For Al3Ga2InAs6 (Cm), the question was at which share of As replaced by P its band gap would equal 1.38 eV, to within 0.03 eV. Runs with r2SCAN in VASP were made to answer it. These calculations were based on structures that had earlier been relaxed with PBEsol. Runs could be performed only at 0, 33.3, 50, 75 and 100 %.

The search began at 50 %, which gave 1.47 eV. The value lay above the target, but one run did not indicate the direction of change. A second run at 33.3 % gave 1.38 eV. This met the target within the tolerance, which concluded the search.